### Screening of crystals of four elements for a given minimum direct gap

The search covers 13 crystals of four elements. Minimum direct gap is calculated successively with G0W0@PBE in VASP until a value within 0.1 eV of 5.5 eV is found. Crystal structures were relaxed with PBEsol before these calculations.

The following table lists the known mean atomic mass of each candidate.

```json
[
  {"candidate": "Al3SbAsP", "structure": "Cm", "mean atomic mass (u)": 51},
  {"candidate": "MgZnCdS3", "structure": "P3m1", "mean atomic mass (u)": 50},
  {"candidate": "LaYAl2O6", "structure": "P4/mmm", "mean atomic mass (u)": 38},
  {"candidate": "Al3InAs2P2", "structure": "P-4m2", "mean atomic mass (u)": 51},
  {"candidate": "SnBN2Cl", "structure": "I-4m2", "mean atomic mass (u)": 39},
  {"candidate": "ScAlB2N4", "structure": "P3m1", "mean atomic mass (u)": 19},
  {"candidate": "CuSbS2O8", "structure": "Pm", "mean atomic mass (u)": 31},
  {"candidate": "Na2HfMoO6", "structure": "R3", "mean atomic mass (u)": 42},
  {"candidate": "MgZnAsI", "structure": "P3m1", "mean atomic mass (u)": 73},
  {"candidate": "Mg2GeSnO6", "structure": "R3", "mean atomic mass (u)": 34},
  {"candidate": "Li2WPbO6", "structure": "P4/m", "mean atomic mass (u)": 50},
  {"candidate": "Al3GaAs2P2", "structure": "Pm", "mean atomic mass (u)": 45},
  {"candidate": "ZrAl2PbO6", "structure": "P4/mmm", "mean atomic mass (u)": 45}
]
```

Among crystals of four elements, a higher mean atomic mass has mostly gone with a smaller minimum direct gap in earlier results, and the search uses this.

1. Candidate 1: MgZnAsI, result 1.4 eV.
2. Below target. A candidate with a lower mean atomic mass is taken: Mg2GeSnO6, mean atomic mass = 34 u, giving 5.5 eV.

The result matches 5.5 eV, so this crystal is the one sought. The search ends after two runs.